This section searches 13 crystals that contain nitrogen for one with a volume per atom of 11.9 Å³, within 0.2 Å³, calculating one candidate at a time with RPBE in the unnamed plane-wave code.

Already available for all candidates is the mean atomic mass, listed here.

\begin{tabular}{lr}
\hline
candidate & mean atomic mass (u) \\
\hline
Nb2N (P-3m1) & 66.6 \\
TcN2 (fluorite) & 41.7 \\
AlN (zinc blende) & 20.5 \\
Cu3N (ReO3 type) & 51.2 \\
TaN (NiAs type) & 97.5 \\
HfN (rock salt) & 96.2 \\
LuN (rock salt) & 94.5 \\
TaN (P6/mmm) & 97.5 \\
CoCN (R3m) & 28.3 \\
Li2RuN2 (P-3m1) & 28.6 \\
HfN (zinc blende) & 96.2 \\
BN (wurtzite) & 12.4 \\
AlN (rock salt) & 20.5 \\
\hline
\end{tabular}

Guiding the choice is a trend seen in earlier results for crystals that contain nitrogen: a higher mean atomic mass mostly goes with a larger volume per atom.

The first candidate is BN, with a volume per atom of 6.1 Å³. For HfN (rock salt), chosen for its higher mean atomic mass of 96.2 u after a result that was too low, the calculation gives 12.0 Å³. That is close enough to 11.9 Å³, so the search stops after two runs.